### Finding the biaxial strain in the (0001) plane that gives TiSiC2 (P3m1) the wanted minimum direct gap

We want to find the biaxial strain in the (0001) plane at which TiSiC2 (P3m1) has a minimum direct gap of 1.017 eV, within 0.004 eV. The runs are done with PBEsol in Quantum ESPRESSO. Keep in mind that calculations are available only at -0.75, 0, +0.75 and +1.5 %, so the answer has to be one of these settings.

The first run, at 0 %, gives 1.034 eV. Too high. To learn which direction helps, we make a second run at +0.75 % and obtain 1.062 eV. A linear estimate from the last two points puts the target near −0.46 %. We take the closest setting, −0.75 %, and obtain 1.018 eV. The target is met within the tolerance, and the search is complete.